We search for the strain along [0001] under uniaxial stress that brings the band gap of Zn2TeS (R3m) to 0.197 eV. The tolerance is 0.006 eV. All runs use PBE in GPAW. Calculations can be done for 0, +0.75, +1.5 and +2.25 % and for no other setting.

At +0.75 %, the first run yields 0.279 eV. Too high so far. To find the direction, we try +2.25 %. The result is 0.197 eV. This is close enough to the target of 0.197 eV. The search is complete.